# Finding the pressure that gives WMoTe4 (P-6m2) a target effective electron mass

For WMoTe4 (P-6m2), the goal is an effective electron mass of 0.381 mₑ within 0.005 mₑ, and rev-vdW-DF2 calculations in Quantum ESPRESSO are used to find the pressure that achieves it. Runs were possible at 0, 1.5, 3, 4.5 and 6 GPa and at no other settings, which limits the question to these points.

The first run, at 0 GPa, gives 0.455 mₑ. With the first run at a limit of the range and its value too high, the search could move in one direction only. It turned next to 1.5 GPa, and the result was 0.423 mₑ. A linear estimate from the last two runs points to about 3.5 GPa, so we run at 3 GPa, the closest available setting, and obtain 0.396 mₑ. The straight line through the two latest points crosses the target at about 3.8 GPa, and the nearest available setting, 4.5 GPa, yields 0.378 mₑ. The result falls within the tolerance, which ends the search after four runs.